### A crystal with a set effective hole mass among crystals of two elements

Search among 11 crystals of two elements for an effective hole mass of 1.55 mₑ within 0.05 mₑ, calculating one candidate at a time with HSE06+D3 in VASP 6.6.1. Band gap for each candidate, from earlier calculations:

```
candidate,band gap (eV)
SnS2 (P6_3mc),2.354
HfS3 (P2_1/m),1.929
SO2 (Aea2),4.542
SiSe2 (CdI2 type),1.128
SnS2 (P2_1/c),3.054
InS (R-3m),1.726
GaSe (P-6m2),1.909
HgI (I4/mmm),2.561
SiS2 (P2_1/c),4.319
HgCl (I4/mmm),3.695
Te2C (Pnma),1.593
```

In earlier results for crystals of two elements, the effective hole mass is mostly larger when the band gap is larger. This is used to pick candidates.

Start with HgCl. Its effective hole mass is 1.32 mₑ.

The value lies below the target, and a candidate with a larger band gap is taken: SiS2 (4.319 eV), which gives 1.57 mₑ.

This crystal meets the target of 1.55 mₑ within tolerance. Search ends.